Question: at which biaxial strain in the (001) plane does the mean nearest-neighbour distance of Si4GeC5 (I-4m2) reach 1.921 Å, within 0.001 Å? Calculations with PBE in Quantum ESPRESSO answer it. Runs are possible only at 0, +0.8, +1.6 and +2.4 %.

We start at 0 % and get 1.907 Å.

The value so far is too low. Since stretching a crystal usually moves its atoms apart, the next run uses +0.8 %. It gives 1.914 Å.

A straight line through the last two results puts the target at roughly +1.60 %. At +1.6 %, the nearest setting available, the value is 1.921 Å.

The value falls within the tolerance. No further run is needed.